The target is a volume per atom of 11.5 Å³, with a tolerance of 0.5 Å³, among 13 crystals that contain zinc. Each candidate is calculated in turn with PET-MAD-S 1.6 in UPET.

Below, each candidate is shown with its mean atomic mass, which is available in advance.

```
candidate    structure  mean atomic mass (u)
ZnSnN2          Pna2_1                  53.0
ZnGeAs2          P-4m2                  72.0
ZnGeN2          Pna2_1                  41.5
LuZnAgP2          P3m1                  82.0
ZnSnN2           P-6m2                  53.0
Zn3CdSe4         P-43m                  78.1
ZnAg2SnS4       Pmn2_1                  66.0
Zn3Cd2SeS4         R3m                  62.8
LaZn2             Imma                  89.9
Sr2ZnN2         I4/mmm                  53.7
ZnHg2Pb3Te6       P3m1                 154.5
CaZn2Sb2         P-3m1                  82.9
Zn5Te2S3           R3m                  67.8
```

Guided by earlier results for crystals that contain zinc, the search assumes that a higher mean atomic mass mostly means a larger volume per atom.

1. For Zn3Cd2SeS4, the first candidate, the result is 22.4 Å³.
2. Since the value is above the target, a candidate with a lower mean atomic mass is chosen: ZnGeN2, at 41.5 u. Its result is 11.3 Å³.

That makes it the crystal sought, and the search stops after two runs.